# Screening crystals of the NiAs type for a chosen mean nearest-neighbour distance

With r2SCAN in GPAW 26.7.0, the mean nearest-neighbour distance of 14 crystals of the NiAs type is calculated in turn to find one within 0.0400 Å of 2.6373 Å. Each candidate comes with a known mean atomic mass, listed below.

\begin{tabular}{lr}
\hline
candidate & mean atomic mass (u) \\
\hline
ZrS & 61.6 \\
InAs & 94.9 \\
VN & 32.5 \\
ZnTe & 96.5 \\
BP & 20.9 \\
BeTe & 68.3 \\
NiSe & 68.8 \\
PbTe & 167.4 \\
PbSe & 143.1 \\
NbS & 62.5 \\
HfN & 96.2 \\
PtBi & 202.0 \\
ZrSi & 59.7 \\
TaAs & 127.9 \\
\hline
\end{tabular}

Earlier results for crystals of the NiAs type show that those with a higher mean atomic mass mostly have a larger mean nearest-neighbour distance. This guides the choice.

1. The search starts with VN: 2.0656 Å.
2. That is too low, so a crystal with a higher mean atomic mass comes next: TaAs, with 127.9 u. It gives 2.6223 Å.

This is the crystal that was looked for, and the search ends.